Calculations with PBE in the unnamed code are used to find a biaxial strain in the (001) plane for ZrTiV2Co4Si4 (Pm). At that setting, the mean nearest-neighbour distance should equal 2.3610 Å within 0.0020 Å. Only the settings -2, -1, 0, +1 and +2 % can be computed. Values between them are not available.

We begin at 0 %. The result is 2.3705 Å.

So far the result is too high. It is known that stretching a crystal usually moves its atoms apart. The search therefore moves to −2 %. The value there is 2.3525 Å.

A linear estimate from the last two results points to about −1.1 %. We take the closest setting, −1 %, and obtain 2.3617 Å.

This is within the tolerance. No further run is needed.